**Crystals of space group Pm with a given formation energy**

The search seeks, among 11 crystals of space group Pm, one with a formation energy of -0.9812 eV/atom to within 0.0300 eV/atom, calculating each candidate in turn with PBE+D3(BJ) in VASP 6.6.1. Earlier calculations provide the mean nearest-neighbour distance for every candidate, as shown below.

| candidate | mean nearest-neighbour distance (Å) |
|---|---|
| VW3Te2Se6 | 2.55 |
| V2Mo2Te5Se3 | 2.61 |
| Ti4SeS7 | 2.41 |
| YTaS6 | 2.33 |
| Ga3InSe4 | 2.49 |
| ScNbP2I2 | 2.58 |
| NbMo3Se4S4 | 2.45 |
| TaWTe3Se | 2.71 |
| ReW2MoSeS7 | 2.41 |
| ReWMo2S8 | 2.40 |
| GeSn3Se3S5 | 2.56 |

For crystals of space group Pm, earlier results indicate that the formation energy mostly rises with the mean nearest-neighbour distance: a larger mean nearest-neighbour distance usually means a higher formation energy. This informs the selection.

1. GeSn3Se3S5 is taken first and gives -0.3925 eV/atom.
2. Too high, so the search turns to a smaller mean nearest-neighbour distance, choosing YTaS6 (2.33 Å), which gives -1.1397 eV/atom.
3. A straight line through the last two results puts the target at a mean nearest-neighbour distance of about 2.38 Å. Of those left, ReWMo2S8 comes nearest (2.40 Å) and gives -0.8331 eV/atom.

No untried candidate has a mean nearest-neighbour distance between 2.33 Å and 2.40 Å, the interval in which the sought crystal is expected to lie according to the results so far and the rule guiding the search. The search therefore closed with ReWMo2S8 as the closest case, at -0.8331 eV/atom.